Which of 9 crystals that contain lutetium has an effective hole mass within 0.07 mₑ of 0.72 mₑ? Candidates are calculated one by one with r2SCAN in VASP 6.6.1.

For each candidate, the band gap from earlier calculations is given below.

```
candidate           band gap (eV)
LuScNb2O8 (P2)               4.01
La2Lu2N3F3 (Pm)              1.56
Lu2TaNbO8 (P2)               4.00
CsLuCdTe3 (Cmcm)             1.91
LuYAl2O6 (P-3m1)             4.25
LuScTa2O8 (Cm)               4.15
LuY3Al2O9 (P31m)             4.68
LuScAl2S6 (P2_1/c)           1.24
LuYS3 (R32)                  2.86
```

Among crystals that contain lutetium, a larger band gap has mostly gone with a larger effective hole mass in earlier results. The choice of candidates follows this trend. La2Lu2N3F3 is calculated first and gives 1.14 mₑ. The value exceeds the target, so the search moves to a smaller band gap. LuScAl2S6, at 1.24 eV, gives 0.69 mₑ. The result matches the target of 0.72 mₑ within the tolerance, so this crystal is the one sought.